The goal is a maximum atomic spin moment of 1.51 μB, within 0.09 μB. We test 11 crystals that contain manganese one by one, using vdW-DF-cx in SIESTA. For each candidate, the density of states near the Fermi level is known from earlier calculations. The values are as follows.

```
candidate     structure  DOS within 0.2 eV of the Fermi level (states/eV per atom)
Mn2CoNi            P2/m                                                      1.619
Mn4Te3Se           P4mm                                                      0.803
MnNi          CsCl type                                                      0.768
MnNiPdPt           Pmmm                                                      0.943
TiMnCo2         Heusler                                                      0.489
RbMnCuN2          P-4m2                                                      0.454
MnCo          CsCl type                                                      0.901
Mn2NiPt            Pmmm                                                      0.590
MnNiSb     half-Heusler                                                      0.246
MnAuSb     half-Heusler                                                      0.462
MnPtSb     half-Heusler                                                      0.286
```

In earlier results for crystals that contain manganese, a smaller maximum atomic spin moment mostly comes with a higher density of states near the Fermi level. Candidates are chosen with this in mind.

We start with MnCo. It gives 2.68 μB.

This is too high, so a crystal with a higher density of states near the Fermi level is next: Mn2CoNi, with 1.619 states/eV per atom. It gives 1.52 μB.

This is the crystal sought. In total, two runs were made.